### Finding the biaxial strain in the (001) plane that gives Zr2HfNbO8 (P-4m2) a chosen in-plane stress

The task is to find the biaxial strain in the (001) plane at which Zr2HfNbO8 (P-4m2) has an in-plane stress of 3.670 GPa. A result within 0.800 GPa counts. We use PBE in CP2K. We can only run the calculation at a fixed set of settings. These are -1.5, -0.75, +0.75 and +1.5 %.

We start at -0.75 %. The result is -4.275 GPa. We are too low at the moment. Recall that more stretching needs more tensile stress. This points us to +1.5 %, which gives 7.989 GPa. A linear estimate gives about +0.71 %. We pick +0.75 %, the closest available setting. The run gives 4.081 GPa. This is close enough to the target of 3.670 GPa. We stop here.